# Identifying a crystal with a set electron affinity among sheets that contain sulfur

The aim is an electron affinity of 4.41 eV (within 0.04 eV) among 9 sheets that contain sulfur. LDA calculations in ABINIT treat one candidate at a time. Crystal structures were relaxed beforehand with PBE+D3(BJ). From earlier calculations, the band gap of every candidate is already known and is given in the following table.

```
candidate                          form  band gap (eV)
GaS                            2 layers          1.859
GeS2                       single layer          1.247
SnS2                       single layer          1.382
WSeS                           2 layers          1.313
WMoS4                      single layer          1.783
MoS2       turned 180°, S over a hollow          1.211
PtSnS4                         3 layers          0.972
WMo2S6                     single layer          1.715
WS2                        single layer          1.903
```

Guided by earlier results for sheets that contain sulfur, in which a larger band gap mostly accompanies a smaller electron affinity, the search picks candidates accordingly.

1. For WS2, the first candidate, the calculated electron affinity is 4.03 eV.
2. Since the value is too low, WMoS4 is tried next, having a smaller band gap of 1.783 eV. It yields 4.27 eV.
3. A straight line through the last two results puts the target at a band gap of about 1.713 eV. Closest among those left is WMo2S6 (1.715 eV), which gives 4.37 eV.

The result matches the target of 4.41 eV, so this crystal is the one sought.